I went looking among 8 crystals that contain indium for one with a shear modulus of 29.3 GPa (tolerance 2.0 GPa), running SevenNet 0.13.0 with SevenNet-l3i5+D3(BJ) on one candidate after another. Earlier calculations give the volume per atom for each candidate, as follows:

| candidate | structure | volume per atom (Å³) |
|---|---|---|
| GaInN2 | P-4m2 | 13.54 |
| Ga3In5Te3Se5 | Cm | 30.07 |
| ScInCdO4 | R3m | 13.96 |
| ScInN2 | Imma | 12.02 |
| InBiTeSe2 | R3m | 27.75 |
| AlInPO5 | P1 | 11.84 |
| In2AsP | P-4m2 | 27.05 |
| In4Se3S | Pm | 28.95 |

Earlier results for crystals that contain indium show that those with a larger volume per atom mostly have a lower shear modulus, so I used that to guide my choice.

The first crystal I calculated was ScInCdO4, which gave 35.4 GPa.

That was too high. I tried In2AsP next, with a volume per atom of 27.05 Å³, which is larger, and found 28.0 GPa.

That makes this the crystal I was after, matching 29.3 GPa closely enough.